## Finding the pressure that gives K4NaCl5 (I4/m) a target lattice parameter c

Target: a lattice parameter c of 5.75 Å ± 0.03 Å for K4NaCl5 (I4/m). The setting varied is pressure, and each run is a MACE-MPA-0 calculation in MACE. The available settings are limited to 0, 2, 4 and 8 GPa.

At 2 GPa, the starting point, the result is 6.10 Å. It is known that pressure usually shortens the lattice parameters. As the value at this point was too high, 4 GPa was chosen next and returned 5.95 Å. A straight line through the last two runs reaches the target at about 6.7 GPa. The nearest available setting is 8 GPa, which gives 5.76 Å. With 5.76 Å at 8 GPa, the condition is satisfied and the search ends after three runs.